Sought here is the share of Ti replaced by Zr that gives TiSe2 (CdI2 type) a mean nearest-neighbour distance of 2.59 Å within 0.01 Å. The values come from r2SCAN+D3(BJ) in VASP. Sampling is restricted to 0, 25, 50, 75 and 100 %, with nothing in between.

The search begins at 100 %, with a result of 2.69 Å. Starting from an extreme setting gave a value that was too high. That leaves settings on one side only, and 75 % comes next, with a result of 2.62 Å. That step went the right way but not far enough, so 50 % is next. It gives 2.59 Å. The target of 2.59 Å is met within the tolerance, and the search is complete after three runs.